This section records a search among 14 crystals that contain tin for one with a volume per atom of 28.390 Å³, with a tolerance of 0.500 Å³. Candidates are calculated one after another with r2SCAN+rVV10 using VASP.

The table below gives the known mean atomic mass of each candidate.

| candidate | mean atomic mass (u) |
|---|---|
| SnPbI4 (R-3m) | 139 |
| GeSnC2 (P-6m2) | 54 |
| GeSn2Se3S3 (Cm) | 71 |
| GeSn3Se4 (Pm-3m) | 93 |
| GeSnSe2 (Pm) | 87 |
| Ge5Sn3 (P-43m) | 90 |
| MgZn2Sn3O6 (P4mm) | 51 |
| SnS2 (CdI2 type) | 61 |
| ReSnTe4 (P3m1) | 136 |
| SnS (Pnma) | 75 |
| LiAuSn (P6_3/mmc) | 108 |
| Ge5Sn3Se8 (Cm) | 84 |
| ZrSnO4 (P2_1/c) | 46 |
| SnSe (Cmcm) | 99 |

Earlier results for crystals that contain tin show that those with a higher mean atomic mass mostly have a larger volume per atom. This trend, which holds for crystals that contain tin, guides the choice of candidates.

The first candidate is GeSnC2, with a volume per atom of 17.130 Å³.

That falls short, so the next candidate is SnSe, with a higher mean atomic mass of 99 u. The calculation gives 26.367 Å³.

A linear estimate from the last two results places the target at a mean atomic mass of about 109 u. The nearest remaining candidate is LiAuSn, at 108 u, which yields 19.073 Å³.

This goes against the rule of thumb: LiAuSn lies further from the target, showing that mean atomic mass is not the whole story. The search goes on. Since the result falls short of the target, SnPbI4 is chosen next for its higher mean atomic mass of 139 u. Its value is 41.626 Å³.

The value is too high. A crystal with a lower mean atomic mass is taken next, ReSnTe4 (136 u), and gives 28.673 Å³.

The search therefore ends here, after five runs, with this crystal as the answer.